The aim is to find the strain along [110] under uniaxial stress at which CsCl (rock salt) has a volume per atom of 41.120 Å³, to within 0.020 Å³. I use PBEsol in VASP. I can run calculations only at the following settings: -2, -1, 0, +1 and +2 %.

At +1 %, the result is 41.181 Å³. Result so far: too high. It is known that stretching a crystal usually gives it more volume, which points to -1 %. That run gives 40.951 Å³.

Fitting a straight line to the last two runs, I expect the target near +0.5 %. The run at 0 %, the nearest option, gives 41.072 Å³. Outcome: no suitable setting. 0 % and +1 % are neighbouring settings whose results enclose 41.120 Å³, but each misses the tolerance. Best of the two is 0 % (41.072 Å³). By linear interpolation the target would be met at about +0.4 %.